## Tuning the uniaxial stress of Nb2PtIrMo4 (Pm) through the strain along [010] under uniaxial stress

Our aim is to find the strain along [010] under uniaxial stress at which Nb2PtIrMo4 (Pm) has a uniaxial stress of -6.6 GPa, within 0.6 GPa. To this end we carry out a series of PW91 calculations in SIESTA. The calculations, however, can be carried out only at -1.6, -0.8, +0.8 and +1.6 %, so any answer has to come from among these settings.

The first run, at +0.8 %, gives 3.1 GPa. We know that more stretching needs more tensile stress. With the current value too high, this points us toward -1.6 %, and the run there gives -6.6 GPa. This meets the target of -6.6 GPa within the tolerance, which brings the search to an end.